Among 10 crystals of space group Amm2 that contain sulfur, which one has a formation energy of -0.95 eV/atom, within 0.03 eV/atom? To answer this, we calculate the formation energy with PBEsol in VASP 6.6.1, one candidate after another. For each candidate, the mean nearest-neighbour distance has already been calculated. We collect these values here.

| candidate | mean nearest-neighbour distance (Å) |
|---|---|
| Hg4Te2SeS | 2.652 |
| ZnCdHg2S4 | 2.430 |
| Zn4Te2SeS | 2.442 |
| Hg4TeSeS2 | 2.607 |
| LiGaS2 | 2.330 |
| NaLiTa2S6 | 2.338 |
| Ta2SiS | 2.437 |
| Cd4Te2SeS | 2.639 |
| Cd3PbS4 | 2.560 |
| Ag2HgSnSe2S2 | 2.506 |

The choice is guided by a trend. For crystals of space group Amm2 that contain sulfur, those with a larger mean nearest-neighbour distance mostly show a higher formation energy.

The first candidate is Ag2HgSnSe2S2. Its formation energy comes out as -0.22 eV/atom. The result lies above the target. We therefore turn to a crystal with a smaller mean nearest-neighbour distance: LiGaS2, at 2.330 Å. Its value is -0.95 eV/atom. The result matches the target of -0.95 eV/atom. This crystal is the one sought.